**Matching a desired band gap within a set of crystals that contain zirconium**

The question here is which of 10 crystals that contain zirconium has a band gap of 2.216 eV, within 0.100 eV. The band gap is calculated with PBEsol in GPAW, one candidate at a time. Before these calculations, all structures were relaxed with PBE.

The following table gives the known mean atomic mass for every candidate.

\begin{tabular}{lr}
\hline
candidate & mean atomic mass (u) \\
\hline
Zr2HfTiO8 (P-4m2) & 44.73 \\
ZrGeO4 (I-4m2) & 37.98 \\
ZrHf2O6 (P-3m1) & 60.47 \\
ZrWO5 (Pmm2) & 50.72 \\
ZrHf2SnS8 (C2/m) & 68.62 \\
ZrNbSiC (R3m) & 56.06 \\
ZrSiSnC (P3m1) & 62.51 \\
Zr2Si3Pb (C2/m) & 78.98 \\
ZrSi5C6 (P3m1) & 25.31 \\
ZrHfRe2Si2 (P-62m) & 116.38 \\
\hline
\end{tabular}

Earlier results for crystals that contain zirconium show that those with a higher mean atomic mass mostly have a smaller band gap. This guides the choice of the next candidate.

1. The search opens with ZrHfRe2Si2, whose band gap is 0.000 eV.
2. This is too low, so we turn to a crystal with a lower mean atomic mass: Zr2Si3Pb, with 78.98 u. It gives 0.000 eV.
3. The value lies below the target, so the next candidate should have a lower mean atomic mass. We choose ZrGeO4 (37.98 u) and obtain 2.768 eV.
4. The last two results, taken along a straight line, point to a mean atomic mass of about 46.16 u. Among those left, Zr2HfTiO8 with 44.73 u is nearest, and it gives 2.282 eV.

That settles the search: this crystal is the one that was looked for.